**Finding the thickness of a film with (10-10) faces that gives LiCl (wurtzite) a chosen ionisation energy**

At which thickness of a film with (10-10) faces does the ionisation energy of LiCl (wurtzite) reach 7.491 eV, within 0.006 eV? We answer this with PBE calculations in GPAW 26.7.0. Our calculations admit no settings other than 3.4, 6.8, 10.2 and 13.6 Å.

We begin at 3.4 Å and obtain 7.608 eV.

With the first run at the outermost setting and its value too high, all remaining settings lie on a single side. The calculation therefore continues with 6.8 Å, which yields 7.560 eV.

The last step goes the right way but not far enough, so we move on to 10.2 Å. It gives 7.490 eV.

This lies within the tolerance, and the search ends after three runs.

For reference, the next table gathers all of these runs in the sequence in which they were performed.

\begin{tabular}{lr}
\hline
thickness (Å) & ionisation energy (eV) \\
\hline
3.4 & 7.608 \\
6.8 & 7.560 \\
10.2 & 7.490 \\
\hline
\end{tabular}